Calculations with LDA in SIESTA 5.4.2 serve to locate the strain along [010] under uniaxial stress at which W4Te3Se5 (Cm) reaches an effective hole mass of 0.959 mₑ, within 0.006 mₑ. Relaxation of the crystal structures had been done beforehand with r2SCAN+D3(BJ). Only the settings 0, +1.2, +2.4 and +3.6 % were available for the runs.

With the setting at +3.6 %, the first result is 0.868 mₑ. A value below the target came from the very first run, which used an extreme setting. Only the settings on the opposite side are left, and +1.2 % is tried next, giving 0.959 mₑ. That result lies close enough to 0.959 mₑ, so no further run is needed.